Exercise: at which pressure does the change in volume per atom of Cd3Ge3B2C2 (P-6m2) reach -3.1 %, within 0.2 %? We answer this with r2SCAN calculations in VASP. Consider only 1.5, 3, 4.5 and 6 GPa, since runs at any other setting are not possible here.

Start with 1.5 GPa. The result is -1.6 %. At the outermost setting the value is too high. The remaining candidates all lie on one side, and the next is 4.5 GPa. This run gives -4.2 %. A linear estimate based on the last two runs gives about 3.2 GPa. At 3 GPa, the nearest available setting, the result is -3.0 %. The result is within the tolerance of the target value, so no further run is needed. The search took three runs.

The following table lists each run in turn, from first to last.

```
pressure (GPa)  change in volume (%)
1.5                             -1.6
4.5                             -4.2
3                               -3.0
```